Screening crystals that contain chromium for elastic constant C12

The target is an elastic constant C12 of 141 GPa, within 8 GPa, among 16 crystals that contain chromium. Each candidate is calculated in turn with PET-OMat-S, using UPET 0.3.1.

Earlier calculations give the mean nearest-neighbour distance of each candidate, as listed below.

| candidate | structure | mean nearest-neighbour distance (Å) |
|---|---|---|
| ZrTiCrC | P-6m2 | 2.35 |
| HfCrN2 | P4/mmm | 2.18 |
| Cr2AlGaO6 | R3 | 1.93 |
| VCr2WN2 | P4mm | 2.02 |
| Cr2BiAsO6 | R3 | 1.99 |
| Cr4AlPbC2 | P-6m2 | 2.20 |
| CrFeCu4Ge2 | R-3m | 2.54 |
| TiVCrN3 | P3m1 | 2.06 |
| NbCrAlC | P6_3mc | 2.22 |
| TiCr2Mo | Heusler | 2.61 |
| NbCrN2 | P3m1 | 1.95 |
| Cr2CoPd | P4/mmm | 2.51 |
| Cr2Mo2CN3 | P3m1 | 2.09 |
| LiCrTe2 | P-3m1 | 2.81 |
| Cr4AlGa | P4/nmm | 2.48 |
| Cr3CoNiPd | P4mm | 2.48 |

In earlier results for crystals that contain chromium, crystals whose mean nearest-neighbour distance is larger mostly had a lower elastic constant C12. The search follows this rule within the family.

Starting with NbCrAlC gives 82 GPa. The value is below the target. A candidate with a smaller mean nearest-neighbour distance, Cr2BiAsO6 at 1.99 Å, gives 120 GPa. With the result too low, Cr2AlGaO6 is chosen for its smaller mean nearest-neighbour distance of 1.93 Å. It returns 142 GPa. The search ends here, since this crystal meets the target of 141 GPa.